**Exercise: setting the density of WMoSe2S2 (Cm) by changing the biaxial strain in the (100) plane**

The goal is to find the biaxial strain in the (100) plane that brings the density of WMoSe2S2 (Cm) to 7.704 g/cm³, with a tolerance of 0.010 g/cm³. Each run is a GFN1-xTB calculation in tblite. In this exercise, calculations are limited to -1, -0.5, 0, +0.5 and +1 %.

The first run, at 0 %, gives 7.632 g/cm³.

So far the value is too low. Since stretching a crystal usually lowers its density, the next run uses -0.5 %, which gives 7.700 g/cm³. The target is reached at -0.5 %, with 7.700 g/cm³. In total, two runs were made.